## What biaxial strain in the (001) plane gives Ge (diamond) the wanted volume per atom

Target for Ge (diamond): a volume per atom of 22.275 Å³, within 0.050 Å³. I vary the biaxial strain in the (001) plane and calculate each setting with Tersoff in LAMMPS 22 Jul 2025. Runs are possible at -3.6, -2.4, -1.2 and 0 % only, so I have to work with those points.

At -2.4 % the first run gives 21.899 Å³.

The last result is too low, and stretching a crystal usually gives it more volume. I therefore chose 0 % as the next setting. Result: 22.626 Å³.

Taking the last two points as a straight line puts the target at roughly -1.2 %, so I go to -1.2 %, the nearest setting. It gives 22.259 Å³.

That is inside the tolerance, and I need no further runs.